### Selection of a crystal with a given elastic constant C11 from crystals of space group R3m

It is to be determined which of 15 crystals of space group R3m reaches an elastic constant C11 of 74.8 GPa, with a tolerance of 10.0 GPa. The calculations are run one candidate at a time in UPET 0.3.1, with PET-MAD-S 1.6. From earlier calculations, the following values of mean nearest-neighbour distance are available for the candidates:

\begin{tabular}{lr}
\hline
candidate & mean nearest-neighbour distance (Å) \\
\hline
In5Sb3As2 & 2.715 \\
Ga4BSb3As2 & 2.417 \\
CdSnTeSe & 2.930 \\
Cd2PI & 2.606 \\
BeCd4Te5 & 2.715 \\
Ba3TiMoO8 & 1.978 \\
TiNb4C2N3 & 2.186 \\
Ga5As2P3 & 2.381 \\
GaAlSb2 & 2.666 \\
AlGa4As5 & 2.455 \\
InCuSeS & 2.414 \\
GaIn4Sb2P3 & 2.583 \\
Rb2SI3Br3 & 2.888 \\
HgSnN2 & 2.102 \\
WMoB4 & 1.940 \\
\hline
\end{tabular}

For crystals of space group R3m, earlier results indicate that the elastic constant C11 is mostly lower when the mean nearest-neighbour distance is larger. This trend was applied when selecting candidates. The first candidate is CdSnTeSe, for which 62.3 GPa is obtained. Since the value is too low, a smaller mean nearest-neighbour distance is looked for. Rb2SI3Br3 (2.888 Å) is chosen and gives 22.9 GPa. Against the rule of thumb, Rb2SI3Br3 led further from the target, which shows that more than the mean nearest-neighbour distance matters. The search is continued nonetheless. With the result below the target, In5Sb3As2 is calculated next, as its mean nearest-neighbour distance of 2.715 Å is smaller. This yields 80.0 GPa. With this, the sought crystal is found, and no further candidates were calculated.